**Finding the biaxial strain in the (0001) plane that gives Cd2TeS (P3m1) a chosen volume per atom**

This section looks for the biaxial strain in the (0001) plane that gives Cd2TeS (P3m1) a volume per atom of 28.8 Å³, allowing a tolerance of 0.1 Å³. The calculations were carried out with Stillinger-Weber in LAMMPS. In practice, runs were possible at the following settings and no others: -0.75, 0, +0.75 and +1.5 %.

A first run was made at +1.5 %, and the result is 29.7 Å³. It is known that stretching a crystal usually gives it more volume. As the result up to this point was too high, this pointed towards 0 %, which gave 29.1 Å³. A linear estimate from the last two runs puts the target at roughly −0.75 %, so the next run was at −0.75 %, the closest setting available. It gives 28.8 Å³. This is within the tolerance, so the search ended here.